We have 8 crystals that contain indium and want the one whose mean nearest-neighbour distance is 2.3003 Å, within 0.0200 Å. Each candidate gets its own revPBE calculation in GPAW, one after another. We already know the mean atomic mass of all the candidates:

```json
[
  {"candidate": "ScGaIn2O6 (R3)", "mean atomic mass (u)": 44.03},
  {"candidate": "Al2GaInN4 (P3m1)", "mean atomic mass (u)": 36.82},
  {"candidate": "InAlSb2 (P-4m2)", "mean atomic mass (u)": 96.33},
  {"candidate": "InBAs2 (P-4m2)", "mean atomic mass (u)": 68.87},
  {"candidate": "ScInN2 (R-3m)", "mean atomic mass (u)": 46.95},
  {"candidate": "AlInO3 (R3c)", "mean atomic mass (u)": 37.96},
  {"candidate": "GaIn2AsP2 (Cm)", "mean atomic mass (u)": 72.71},
  {"candidate": "Ga5InAsP5 (P3m1)", "mean atomic mass (u)": 57.77}
]
```

Earlier results for crystals that contain indium show that a higher mean atomic mass mostly goes with a larger mean nearest-neighbour distance, and we use that to pick the next candidate.

The first candidate is Al2GaInN4, with a mean nearest-neighbour distance of 1.9586 Å. The value is too low. The next choice is therefore Ga5InAsP5, which has a higher mean atomic mass of 57.77 u, and its result is 2.4329 Å. A straight line through the last two results puts the target at a mean atomic mass of about 51.91 u. Among the candidates left, ScInN2 comes nearest with 46.95 u, and it gives 2.2942 Å. So this is the crystal we were looking for.